### A worked search: the formation energy of crystals that contain niobium

Which of 11 crystals that contain niobium had a formation energy of −1.1540 eV/atom, within 0.1000 eV/atom? To find out, we calculated the formation energy of one candidate at a time, using PBE in VASP. The mean atomic mass of each candidate was known beforehand and is listed below.

```
candidate            mean atomic mass (u)
Ti2NbRu4W (Pmmm)                       97
TaNbN2 (P-6)                           75
TaNbN2 (Ama2)                          75
TiNbO4 (Pca2_1)                        34
Nb3AlN4 (P-6m2)                        45
Ba3HfNb2O9 (P4/mmm)                    61
NbBiO4 (Cmmm)                          61
NbBO4 (I4_1/amd)                       28
Ta3NbO10 (Pm)                          57
Nb4AlGaC2 (P-3m1)                      62
TaNbGe2 (P4/mmm)                      105
```

Among crystals that contain niobium, a higher mean atomic mass had mostly gone together with a higher formation energy in earlier results. This pattern helped us decide which candidate to try. We began with Ta3NbO10 and obtained a formation energy of −2.7653 eV/atom. We were below the target. Following the rule of thumb, we tried Ti2NbRu4W, whose mean atomic mass of 97 u is higher. The result was −0.3682 eV/atom. This was too high, so next we chose a crystal with a lower mean atomic mass: TaNbN2 (P-6), whose mean atomic mass is 75 u. It gave −1.1827 eV/atom. Since this matched the target of −1.1540 eV/atom closely enough, we had found the crystal we wanted.